The task is to pick out, among 11 crystals that contain silicon, one with a maximum zone-centre phonon frequency without LO shift of 859 cm⁻¹, within 20 cm⁻¹. Each candidate is calculated in turn with PBE in VASP.

Earlier calculations already provide the volume per atom of each candidate, listed in the table below.

```
candidate,volume per atom (Å³)
Sc2Si2B (I4/mmm),18.3
SiO2 (rutile),8.0
Pt3IrSi4 (Pm),15.1
Si5PbN8 (R-3m),9.6
Li2CdSiSe4 (I-4),24.9
Ca2AgSi (Amm2),25.5
Si4GeC5 (I-4m2),10.8
CdSiN2 (R3m),12.5
Si3Ge3Sn2 (Pm),25.2
Si3Ge3N8 (R3),10.7
Si4SnC5 (I-4m2),11.5
```

Earlier results for crystals that contain silicon offer a useful guide: among them, a larger volume per atom mostly goes with a lower maximum zone-centre phonon frequency without LO shift. That pattern shapes the choice of which candidate to try.

The first candidate is Pt3IrSi4, and its maximum zone-centre phonon frequency without LO shift comes out at 416 cm⁻¹. Being too low, the result points towards a smaller volume per atom, so SiO2 is tried next. Its volume per atom is 8.0 Å³, and it yields 905 cm⁻¹. Following a straight line through the last two points leads to a volume per atom of about 8.7 Å³. The best match left is Si5PbN8, with 9.6 Å³, and the calculation returns 856 cm⁻¹. This result is close enough to the target of 859 cm⁻¹, which makes this crystal the one sought.